This section determines the strain along [11-20] under uniaxial stress required for Al2CS (R3m) to reach a volume per atom of 15.975 Å³ within 0.010 Å³. All runs were performed in SIESTA at the PBE level. Only the settings -1, 0, +1 and +2 % can be used for the runs.

Starting at 0 % gave 15.887 Å³.

As the result is too low and stretching a crystal usually gives it more volume, the search was moved accordingly. With +2 %, 16.069 Å³ was obtained.

A straight line through the last two runs reaches the target at about +1.0 %. The nearest available setting, +1 %, gave 15.977 Å³.

The target of 15.975 Å³ is thereby met within the tolerance, and the search was stopped.